The question for TiCo3 (Cu3Au type) is at which biaxial strain in the (110) plane its net spin moment per atom reaches 0.133 μB, within 0.004 μB. We answer it with PBEsol calculations in GPAW. The setup allows runs at -3, -1.5, 0, +1.5 and +3 % only, and nothing in between.

The first run, at 0 %, gives 0.628 μB. Too high, and with one run we do not know in which direction to change the setting. The second run, at +1.5 %, gives 0.676 μB. The last step went the wrong way, so the next run is at −1.5 %, on the other side. It gives 0.131 μB. This result is inside the tolerance, so the search is complete.